This section looks for the pressure at which the minimum direct gap of CaSn2PbO6 (Amm2) comes to 2.39 eV (to within 0.05 eV). The calculations use PBE in CP2K. The choice of settings is limited to 0, 2, 4 and 8 GPa, and no further values can be calculated.

At 0 GPa, the starting point, the result is 2.04 eV. With the first run already at an end of the range and its value too low, there was just one direction left to go. Moving that way to 4 GPa gave 2.30 eV. The last step helped but did not reach the target. The next run, further along at 8 GPa, gives 2.56 eV. No available setting meets the tolerance. The neighbouring settings 4 GPa and 8 GPa give results on either side of 2.39 eV, and the closest is 4 GPa, at 2.30 eV. Interpolating linearly between them, the target would be reached at roughly 5.4 GPa.